Finding the biaxial strain in the (110) plane that gives Sr2ZrTi2SnPb2O12 (I4mm) a target mean nearest-neighbour distance

Calculations with PBEsol in VASP 6.6.1 are used to find out at which biaxial strain in the (110) plane the mean nearest-neighbour distance of Sr2ZrTi2SnPb2O12 (I4mm) equals 2.089 Å, to within 0.001 Å. No run can be made at settings other than -3, -2, -1 and 0 %.

The search starts at 0 %, where the result is 2.093 Å. The next setting follows from the fact that stretching a crystal usually moves its atoms apart. Since the value so far is too high, the run is made at -1 %, and the result is 2.089 Å. With this result inside the tolerance, the workflow stops, having used two runs in total.